There are 12 crystals that contain selenium to choose from. The target is a band gap of 0.345 eV, with a tolerance of 0.050 eV. The candidates are calculated one after another with revPBE+D3(BJ) in GPAW. For all candidates, the mean atomic mass is already available. The following table lists it.

```
candidate	mean atomic mass (u)
Ga4SeS3 (P3m1)	56.8
In4SeS3 (P3m1)	79.3
SnSe2 (Pa-3)	92.2
Ga2TeSe (R3m)	86.5
Al4Se3S (P3m1)	47.1
In2SeS (P-6m2)	85.2
SnSe2 (P6_3/mmc)	92.2
Al4SeS3 (P3m1)	35.4
MgCdSe2 (I-42d)	73.7
Hg2SeS (P-4m2)	128.1
SnSe2 (CdI2 type)	92.2
GaInSe2 (R3m)	85.6
```

The choice of candidate follows earlier results. For crystals that contain selenium, the band gap mostly falls as the mean atomic mass rises.

The first candidate is SnSe2 (CdI2 type). Its band gap comes out as 0.258 eV. The value lies below the target. A crystal with a lower mean atomic mass is therefore next. This is Ga2TeSe, at 86.5 u. The result is 0.336 eV. The result lies within the tolerance. This crystal is the answer, found after two runs.